Calculations with PBEsol+D3(BJ) in VASP are used to find the biaxial strain in the (0001) plane at which the band gap of SrCa2As2 (P-3m1) comes to 1.33 eV, to within 0.01 eV. All calculations used structures that had previously been relaxed with r2SCAN. Calculations are available only at -2.4, -1.2, 0, +1.2 and +2.4 %.

Initially, a run is made at +1.2 %. It returns 1.41 eV.

Since the result exceeds the target and the direction of the dependence is not yet known, a further run follows at +2.4 %. The result there is 1.33 eV.

With 1.33 eV at +2.4 %, the target is met. In total, two runs were needed.